Search over pressure for a chosen lattice parameter c of NaNO3 (R-3c)

Using SCAN in VASP, I search for the pressure that gives NaNO3 (R-3c) a lattice parameter c of 15.01 Å, with a tolerance of 0.07 Å. Runs are possible at 0, 2.5, 5 and 7.5 GPa, and at no settings outside this list.

My first run is at 2.5 GPa and gives 15.37 Å. At this point the result was too high. It is known that pressure usually shortens the lattice parameters, so the next run used 5 GPa and gave 15.05 Å. That is within the tolerance, so the search stops here.